Finding a wanted mean nearest-neighbour distance among crystals that contain nitrogen

Target: a mean nearest-neighbour distance of 2.23 Å, within 0.01 Å. The candidates are 9 crystals that contain nitrogen. Their mean nearest-neighbour distance is calculated one by one with PET-MAD-S 1.6 in UPET 0.3.1. Known values of the mean atomic mass for the candidates are these.

```
candidate   structure  mean atomic mass (u)
Sc2TaSbN4       P-6m2                    56
Si2Ge3PbN8         Pm                    42
InAlN2         Pmn2_1                    42
Hf2Ti3N5         R-3m                    57
Ti2CN           P-3m1                    30
AlGa5In2N8       P3m1                    45
VMoN2            Imm2                    44
Hf3TiCN3          R3m                    80
Ga2PN             R3m                    46
```

Earlier results cover crystals that contain nitrogen. In them, a larger mean nearest-neighbour distance usually accompanies a higher mean atomic mass. That trend guides which candidate comes next.

The opening candidate is VMoN2, with a result of 2.12 Å.

This lies below the target. The search moves to a higher mean atomic mass. The candidate is Sc2TaSbN4 (56 u), and it gives 2.23 Å.

The match is found. The search ends here, after two runs.